For HfSe2 (CdI2 type), the in-plane stress depends on the biaxial strain in the (0001) plane. We look for the setting that gives 4.0 GPa, within 0.4 GPa, using rev-vdW-DF2 in CP2K. Runs can only be made at -3, -1.5, +1.5 and +3 %.

At -3 %, the starting point, the value comes out as -4.8 GPa.
Here the result is too low. Since more stretching needs more tensile stress, we can tell where to look rather than guess. The next run uses +1.5 %, and it yields 2.0 GPa.
A straight line through the last two runs reaches the target at about +2.8 %. The nearest available setting is +3 %, which gives 3.8 GPa.
This meets the target of 4.0 GPa within the tolerance. The search took three runs.